The aim is to find, among 9 crystals of two elements, a crystal whose density is 9.63 g/cm³ within 0.20 g/cm³. We use LDA in CP2K and calculate one candidate at a time.

Each candidate's mean atomic mass is available in advance, as listed below.

| candidate | mean atomic mass (u) |
|---|---|
| AlB2 (P6/mmm) | 16 |
| SiSn (P-6m2) | 73 |
| SiGe3 (P2_1/m) | 61 |
| Mg3As2 (Pn-3m) | 45 |
| YTl (CsCl type) | 147 |
| InP (zinc blende) | 73 |
| HS (zinc blende) | 17 |
| FeSb (NiAs type) | 89 |
| TiO2 (P6_3/mmc) | 27 |

Earlier work on crystals of two elements shows that their densities mostly grow with their mean atomic masses, so the mean atomic mass of a candidate is a fair guide to its density.

1. The search begins with SiSn. Its calculated density is 4.72 g/cm³.
2. That falls short. A crystal with a higher mean atomic mass is next, namely YTl at 147 u, giving 9.67 g/cm³.

This is the crystal we were after, which ends the search after two runs.